### Identifying a crystal with a prescribed band gap among crystals of space group P-3m1 that contain chlorine

We searched among 15 crystals of space group P-3m1 that contain chlorine for one with a band gap of 2.56 eV, within 0.20 eV, calculating the band gap with PBEsol in VASP for one candidate at a time. The table below lists the formation energy of each candidate, as known from earlier calculations.

```
candidate,formation energy (eV/atom)
K2AuCl3,-1.23
Cs2ScAuCl6,-1.72
Li2CuCl3,-1.33
SrHfCl2,-0.96
Rb3BrCl2,-1.94
Cs2BrCl,-1.95
KTlCl2,-1.45
Rb2ZnNiCl6,-1.37
Cs2NaCl3,-1.90
NaAgCl2,-1.12
Li5AgCl6,-1.62
Cs2ScCuCl6,-1.84
Ag2AuCl3,-0.20
Rb2CuSbCl6,-1.25
K2AgCl3,-1.44
```

Among crystals of space group P-3m1 that contain chlorine, earlier results indicate that a higher formation energy is mostly accompanied by a smaller band gap. This relation was used to select the next candidate.

The first candidate, Rb2CuSbCl6, gives a band gap of 1.83 eV. This is below the target, so we turned to a crystal with a lower formation energy, namely KTlCl2 (-1.45 eV/atom), which gives 3.53 eV. A straight line through the last two results puts the target at a formation energy of about -1.34 eV/atom. Of the candidates left, Li2CuCl3 comes nearest, with -1.33 eV/atom. It gives 2.35 eV. Going by a linear estimate through the last two results, the target lies at a formation energy near -1.35 eV/atom. Among the remaining crystals, Rb2ZnNiCl6 is closest with -1.37 eV/atom, and it gives 1.18 eV. The result for Rb2ZnNiCl6 did not follow the expected trend and moved away from the target, a reminder that the formation energy is not all that matters. The search went on from there. As the value lies below the target, the search continued with K2AgCl3, which has a lower formation energy of -1.44 eV/atom and gives 2.70 eV. K2AgCl3 meets the target with 2.70 eV, after five runs in total.